# Search over biaxial strain in the (111) plane for a chosen minimum direct gap of AlSb (zinc blende)

Calculations with PBE in CP2K were used to find at which biaxial strain in the (111) plane the minimum direct gap of AlSb (zinc blende) came to 1.316 eV, within 0.040 eV. The runs were restricted to the following settings: 0, +1.5, +3 and +4.5 %.

Starting at +4.5 %, the calculation returned 0.551 eV. At the outermost setting, the first run had returned a value below the target. The search continued on the one remaining side with +3 %, which gave 0.767 eV.

From the last two runs, a linear estimate placed the target at roughly −0.8 %. The nearest setting available was 0 %, which gave 1.322 eV. This was within the tolerance, and the search ended.

The runs were entered in the following table in the order in which they were performed.

| strain (%) | minimum direct gap (eV) |
|---|---|
| 4.5 | 0.551 |
| 3 | 0.767 |
| 0 | 1.322 |